Problem: at which strain along [100] under uniaxial stress does the mean nearest-neighbour distance of GeSn3Se8 (P2/m) reach 2.6719 Å, to within 0.0009 Å? We answer this with PBE+D3(BJ) calculations in VASP. Keep in mind that calculations are available only at -1, 0, +1 and +2 %, so the answer has to be one of these settings.

At +1 %, the first calculation yields 2.6777 Å. So far the result is too high. Recall that stretching a crystal usually moves its atoms apart. Following that, we try 0 % next and obtain 2.6718 Å. This is within the tolerance, so the search stops here.